At which pressure does the density of La2GeI2 (R-3m) reach 5.934 g/cm³, within 0.060 g/cm³? PET-OMat-S+D3(BJ) calculations in UPET 0.3.1 are used to find out. Calculations are available only at 0, 2, 4, 6 and 8 GPa.

The first run, at 0 GPa, gives 5.519 g/cm³. The value so far is too low. Since pressure raises the density, the next run uses 4 GPa, which gives 6.186 g/cm³. A straight line through the two latest results crosses the target at roughly 2.5 GPa. With 2 GPa as the nearest available setting, the run gives 5.898 g/cm³. With the result this close to 5.934 g/cm³, within the tolerance, no further runs are needed. The search took three runs.